For GeBiSbSe4 (I-4m2), the pressure that gives a lattice parameter a of 5.6485 Å, within 0.0090 Å, is sought here with PBEsol in GPAW 26.7.0. Calculations can be carried out only at the following settings: 0, 2, 4 and 8 GPa.

The first run, at 0 GPa, gives 5.7068 Å. Because pressure usually shortens the lattice parameters, a value that is too high indicates which side to search next. The choice is 4 GPa, giving 5.6011 Å. Using a straight line through the last two runs, the estimate is about 2.2 GPa. The nearest setting, 2 GPa, yields 5.6504 Å. This is within the tolerance of the target, and the search ends.